Calculations with PBEsol in VASP are used to determine the strain along [110] under uniaxial stress at which the uniaxial stress of InTe (rock salt) equals 0.382 GPa, within 0.090 GPa. Calculations are available only at the following settings: -2, -1, +1 and +2 %.

Starting at -1 %, the calculation returns -0.480 GPa. It is known that more stretching needs more tensile stress. As the value was too low, the search moved to +1 %, and the result was 0.419 GPa.

This meets the target within the tolerance. In total, two runs were needed. Interpolation between the runs gives about +0.92 % as the setting for exactly 0.382 GPa.